# Locating a prescribed change in volume per atom among lanthanum-doped crystals

This section reports on a search among 11 lanthanum-doped crystals for one with a change in volume per atom of 4.54 %, with a tolerance of 0.20 %. Each candidate is calculated in turn with PBEsol in the unnamed plane-wave code.

For each candidate, the distance to the site's neighbours has been determined in earlier calculations. These values are as follows.

| candidate | crystal structure | defect | mean distance to neighbours (Å) |
|---|---|---|---|
| ThTiB4 | Cmmm | La-doped, cell of 24 atoms | 2.911 |
| MoO3 | P2_1/c | La-doped, cell of 32 atoms | 2.339 |
| SrTaNO2 | C2/m | La-doped, cell of 40 atoms | 2.806 |
| MgZnO2 | P3m1 | La-doped, cell of 36 atoms | 2.258 |
| ThSc3As4 | Pm-3m | La-doped, cell of 32 atoms | 2.820 |
| ThWB4 | Cmmm | La-doped, cell of 24 atoms | 2.904 |
| SrPt2Si | P6_222 | La-doped, cell of 36 atoms | 3.496 |
| BaCuSi2P3 | P2_1/m | La-doped, cell of 42 atoms | 3.221 |
| Pa3Sb4 | I-43d | La-doped, cell of 28 atoms | 3.201 |
| ThPt2 | cubic Laves | La-doped, cell of 24 atoms | 3.246 |
| YSi2 | I4_1/amd | La-doped, cell of 30 atoms | 3.106 |

For lanthanum-doped crystals, a larger distance to the site's neighbours has mostly been accompanied by a smaller change in volume per atom in earlier results. This relation is used to direct the search.

The first candidate is La-doped YSi2, whose change in volume per atom comes out as 1.21 %. Because the result is too low, a candidate with a smaller distance to the site's neighbours followed, namely La-doped SrTaNO2 with 2.806 Å. The calculated value is −0.25 %. The outcome for La-doped SrTaNO2 departs from the rule of thumb, as it moved away from the target. This shows that distance to the site's neighbours alone does not decide the matter. The search goes on. As the value is too low, the search moved to a smaller distance to the site's neighbours, taking La-doped MgZnO2 (2.258 Å). The outcome was 4.41 %. This crystal meets the requirement, and the search is accordingly closed.